The aim is to find, among 9 crystals that contain silver, one with a density of states near the Fermi level of 0.319 states/eV per atom within 0.030 states/eV per atom. Candidates are calculated one by one using rVV10 in the unnamed code.

Each candidate's mean atomic mass has already been determined and is shown in the following table.

<table>
<tr><th>candidate</th><th>structure</th><th>mean atomic mass (u)</th></tr>
<tr><td>GaAgSeS</td><td>P-6m2</td><td>72.2</td></tr>
<tr><td>Ca2AgOsO6</td><td>Fm-3m</td><td>47.4</td></tr>
<tr><td>CuAgPdSn</td><td>Pmmm</td><td>99.1</td></tr>
<tr><td>CoCuAgSn</td><td>Pmmm</td><td>87.3</td></tr>
<tr><td>CuAgAuSn</td><td>Pmmm</td><td>121.8</td></tr>
<tr><td>CdAgSb3</td><td>I4mm</td><td>117.1</td></tr>
<tr><td>LiAgTcCl6</td><td>R3</td><td>47.2</td></tr>
<tr><td>InAgTcCl6</td><td>R3</td><td>59.2</td></tr>
<tr><td>AgAuTcCl6</td><td>R3</td><td>68.3</td></tr>
</table>

Among crystals that contain silver, a higher mean atomic mass has mostly gone with a lower density of states near the Fermi level in earlier results. The search uses this to decide which candidate to try.

The first candidate is GaAgSeS, with a calculated density of states near the Fermi level of 0.490 states/eV per atom. Since the value is too high, CoCuAgSn is tried next because of its higher mean atomic mass of 87.3 u. Its result is 0.729 states/eV per atom. This goes against expectation: CoCuAgSn brings the value further from the target, so factors other than the mean atomic mass play a part. The search proceeds. As the value exceeds the target, a crystal with a higher mean atomic mass is chosen next. This is CdAgSb3, at 117.1 u, and the result is 0.468 states/eV per atom. The result lies above the target. We therefore move to a higher mean atomic mass and try CuAgAuSn (121.8 u), which gives 0.320 states/eV per atom. That matches the target within the tolerance, and the search stops.